The task is set for MgB2 (P6/mmm). At which share of Mg replaced by Sc does its elastic constant C13 come to 43.1 GPa, within 2.0 GPa? Calculations with PET-OMAD-S in UPET are used to answer this. Runs are possible only at 0, 25, 75 and 100 %.

The starting point is 100 %. There, 60.2 GPa is found. Too high a value was returned by the first run. That run had been made at an extreme setting. For this reason the remaining candidates all lie on one side, and 75 % is taken next. The result is 44.4 GPa. This is within the tolerance, and the search ends.